This search looks for the biaxial strain in the (100) plane at which the band gap of GaIn3S4 (Cm) hits 1.10 eV to within 0.04 eV, using LDA as implemented in SIESTA 5.4.2. We did not relax the structures again here. They come from an earlier relaxation with r2SCAN+D3(BJ). Calculations can be done at -2, -1, 0, +1 and +2 %, and at no other setting.

A first calculation at 0 % yields 0.70 eV.
We are below the target and do not yet know which way to move. So the next run is at -2 %, which gives 1.12 eV.
That is within the tolerance, so the search ends here.
For exactly 1.10 eV, interpolation between the runs gives about -1.90 %.